So we have 9 crystals of three elements to pick from. Target Young's modulus: 152 GPa, tolerance 9 GPa. Calculations are PBEsol+D3(BJ)-ATM in the unnamed code, one crystal at a time.

Each candidate has a known volume per atom from earlier calculations. They are listed below.

```
candidate                 volume per atom (Å³)
CaMg2Sb2 (P-3m1)                          26.6
HgZnTe2 (P-4m2)                           30.0
YAlO3 (Imma)                               9.9
YAlO3 (cubic perovskite)                   9.8
NaMgP (P4/nmm)                            20.2
CaMg2Bi2 (P-3m1)                          28.2
Al3AsP2 (P3m1)                            20.8
Zn3HgTe4 (P-43m)                          28.5
NaMgAs (P4/nmm)                           21.6
```

Earlier results on crystals of three elements tell us something. Volumes per atom and Young's moduli mostly move in opposite directions there. A larger volume per atom points to a lower Young's modulus. That guides the search.

Let's begin with NaMgAs. We get 59 GPa.

That's below the target. We go for a smaller volume per atom: YAlO3 (Imma), with 9.9 Å³. Result: 271 GPa.

Too high. So next we want a larger volume per atom. That's NaMgP, at 20.2 Å³. It gives 65 GPa.

Here is where the search stands after three runs. Going by the results and the rule that guided us, the crystal we want should have a volume per atom between 9.9 Å³ and 20.2 Å³. No candidate left to try sits in that window. The closest result was for NaMgP, with 65 GPa.